At which strain along [11-20] under uniaxial stress does the volume per atom of Mg2AsI (R3m) reach 31.97 Å³ within 0.03 Å³? Determined by calculations with SCAN in VASP. Only the settings -3, -1.5, 0, +1.5 and +3 % are available for runs.

Run 1 at 0 %: 31.70 Å³. It is known that stretching a crystal usually gives it more volume. With the value too low, this favours +1.5 %, which gives 31.85 Å³.

By a straight line through the last two runs, the target lies at about +2.7 %. Run at +3 %, the nearest available: 31.97 Å³. That matches 31.97 Å³ within tolerance, and the search stops here, after three runs.

Below are all runs, in the order they were made.

```
strain (%)  volume per atom (Å³)
0                          31.70
1.5                        31.85
3                          31.97
```